The target for ZnSe (wurtzite) is a minimum direct gap of 1.061 eV, within 0.010 eV. The setting to find is the biaxial strain in the (0001) plane, and PBEsol calculations in VASP are used for it. Calculations can be done at 0, +1, +2 and +3 % and at no other setting.

Run one is at +2 % and yields 1.162 eV. The value is above the target. To see which way the setting acts, we try +3 % and get 1.066 eV. That is within the tolerance, so the search stops here.